For Ca3Zn4As4 (Immm), the lattice parameter a depends on the pressure. This search finds the pressure that gives a lattice parameter a of 3.89 Å, within 0.01 Å. The calculations are done with MACE-MPA-0 in MACE. The available settings are limited to 0, 2.5, 5 and 10 GPa.

At 0 GPa, the first run gives 4.04 Å. The value so far is too high. Since pressure usually shortens the lattice parameters, the next setting is taken from the side this points to. That setting is 2.5 GPa. It gives 3.99 Å. The value approached the target but did not reach it. The setting is moved further, to 5 GPa. There the value is 3.95 Å. A linear estimate from the last two runs puts the target near 8.8 GPa. The closest setting that can be used is 10 GPa. It gives 3.89 Å. This value lies within the tolerance. The search is complete after four runs.